The aim was to find which of 13 crystals of space group Pmn2_1 had a minimum direct gap of 2.37 eV, within 0.07 eV. The minimum direct gap was calculated for one candidate at a time with PBEsol in the unnamed code. The table below lists the formation energy of each candidate, taken from earlier calculations.

| candidate | formation energy (eV/atom) |
|---|---|
| ZnBeSe2 | −0.72 |
| CsRbPb2I6 | −1.20 |
| Ag3PSe4 | −0.07 |
| GaAlN2 | −1.03 |
| YScO3 | −3.51 |
| ZnAg2SiS4 | −0.51 |
| TiWO5 | −2.51 |
| LaTaO4 | −3.08 |
| ZnCu2SiS4 | −0.60 |
| HfSiO4 | −2.99 |
| SiCN2 | −0.11 |
| ZnAu2SiS4 | −0.37 |
| Ga2AsP | −0.36 |

Previous results for crystals of space group Pmn2_1 indicated that the minimum direct gap mostly fell as the formation energy rose, those with a higher formation energy having a smaller minimum direct gap. The search followed this.

The search began with LaTaO4, which gave 4.25 eV.

Too high, so the search moved to a higher formation energy, choosing ZnBeSe2 at −0.72 eV/atom. It gave 2.32 eV.

That result was within the tolerance, and the search among the crystals ended with this one.